# Finding the pressure that gives MgGeN2 (P3m1) the volume per atom we want

Which pressure gives MgGeN2 (P3m1) a volume per atom of 11.715 Å³, to within 0.030 Å³? We find out by calculating with WC in Quantum ESPRESSO 7.5. We can only run calculations at 0, 2, 4, 6 and 8 GPa, so those are the settings we have to work with.

At 0 GPa, our first calculation gives 12.023 Å³.
Right now we are too high. Here the physics helps: pressure lowers the volume per atom. That points us to 4 GPa, which gives 11.697 Å³.
This one lands close enough to 11.715 Å³, inside the tolerance, and the search ends.